## The mean nearest-neighbour distance of PdPtSi (P3m1) as a function of shear strain between [1-100] and [0001]

For PdPtSi (P3m1), the task is to locate the shear strain between [1-100] and [0001] that gives a mean nearest-neighbour distance of 2.432 Å, with a tolerance of 0.001 Å. The runs are done with MACE-MPA-0 in MACE 0.3.16. It is worth keeping in mind that the runs are limited to a fixed set of settings, namely 0, +1.5, +3 and +4.5 %.

Our first run is at +3 %. It gives 2.438 Å. The result is too high, but from one point we cannot yet see the direction. A second run at +4.5 % gives 2.431 Å. The result therefore meets the target of 2.432 Å within the tolerance, and we end the search.